**The density of crystals that contain oxygen and how to select by it**

We want to find, among 10 crystals that contain oxygen, a crystal with a density of 6.102 g/cm³, allowing 0.100 g/cm³ either way. The density is calculated one candidate after another with r2SCAN in VASP 6.6.1.

We begin with the mean atomic mass, already known for each candidate and collected in the table.

| candidate | mean atomic mass (u) |
|---|---|
| Sr2NiWO6 (I4/m) | 51.4 |
| TiSiO4 (Pmn2_1) | 23.3 |
| Sc2CdSnO6 (P-6m2) | 41.7 |
| MgCd3O4 (Pm-3m) | 53.2 |
| ZrSnO4 (Pmmm) | 45.7 |
| LaCuPO (R-3m) | 62.4 |
| BaSnSO6 (F-43m) | 42.7 |
| BaAl2B2O7 (R32) | 27.1 |
| HfTaRu2O8 (C2/m) | 57.5 |
| HfGeSO2 (P4/mmm) | 63.0 |

Earlier results give a useful hint here. For crystals that contain oxygen, a higher mean atomic mass mostly goes together with a higher density, so we can use the mean atomic mass of each candidate to guide the choice. The first candidate is TiSiO4, and its density comes out as 4.254 g/cm³. The value lies below the target, so the next candidate should have a higher mean atomic mass. We take Sc2CdSnO6, with 41.7 u, and obtain 5.206 g/cm³. From a linear estimate through the last two results, the target should lie at a mean atomic mass near 59.0 u. Of the candidates still open, HfTaRu2O8 at 57.5 u is nearest. It gives 8.351 g/cm³. If the last two results are joined by a straight line, the target falls at a mean atomic mass of about 46.2 u. The remaining candidate closest to this is ZrSnO4, with 45.7 u, and we find 6.042 g/cm³. This crystal is therefore the one we were looking for.